# Finding a crystal with a target band gap among crystals that contain gallium

Out of 10 crystals that contain gallium, which one has a band gap of 1.8 eV, to within 0.1 eV? I calculated the candidates one by one with vdW-DF3-opt1 in Quantum ESPRESSO 7.5. From earlier calculations, the volume per atom of each candidate is already known:

| candidate | structure | volume per atom (Å³) |
|---|---|---|
| AgGaS2 | P3m1 | 18.6 |
| ScGaIn2O6 | P-6m2 | 12.2 |
| ZnGaNO | Pmc2_1 | 11.7 |
| GaInSbAs | Pmc2_1 | 28.6 |
| GaN | rock salt | 9.5 |
| GaAlP2 | I-42d | 20.4 |
| GaInAsP | Pmc2_1 | 24.2 |
| GaN | P4_2/mnm | 12.0 |
| AlGa3Bi3N | Pmm2 | 25.1 |
| Ga2O3 | C2/m | 10.6 |

To choose the next candidate, it helps that for crystals that contain gallium a larger volume per atom has mostly gone with a smaller band gap in earlier results.

The first candidate, Ga2O3, gives 2.1 eV.

This is too high. Going to a larger volume per atom leads to ScGaIn2O6, at 12.2 Å³, which gives 1.8 eV.

This crystal matches the target within tolerance, which ends the search.